## Screening crystals that contain phosphorus for a target mean nearest-neighbour distance

To find a crystal among 12 crystals that contain phosphorus whose mean nearest-neighbour distance equals 2.654 Å within 0.020 Å, we calculated the mean nearest-neighbour distance candidate by candidate using r2SCAN+rVV10 in VASP 6.6.1. For all candidates, the mean atomic mass is available in advance and is summarized below.

```
candidate	mean atomic mass (u)
P4Te3 (R-3m)	72
AlInP2 (P-4m2)	51
AgMoP2Se6 (C2)	74
GaBP2 (P-4m2)	36
InP (wurtzite)	73
Al2PN (P-3m1)	25
SrCa2P2O8 (R-3m)	28
BP (wurtzite)	21
CrPS4 (C2/m)	35
Al2SbP (R3m)	52
Al2AsP (P-4m2)	40
LiZnP (half-Heusler)	34
```

Since earlier results for crystals that contain phosphorus show that a larger mean nearest-neighbour distance is mostly found where the mean atomic mass is higher, the search was directed accordingly.

We began with LiZnP, for which the calculation yields 2.464 Å. This is below the target, so we turned to a crystal with a higher mean atomic mass, namely AlInP2 (51 u), which gives 2.419 Å. Against the rule of thumb, AlInP2 yields a value further from the target, so the mean atomic mass alone cannot account for the trend. We continued with the candidates still left. As the value lies below the target, the search continued with P4Te3, which has a higher mean atomic mass of 72 u and gives 2.653 Å. Its value matches the target of 2.654 Å within the tolerance, so this is the crystal that was sought.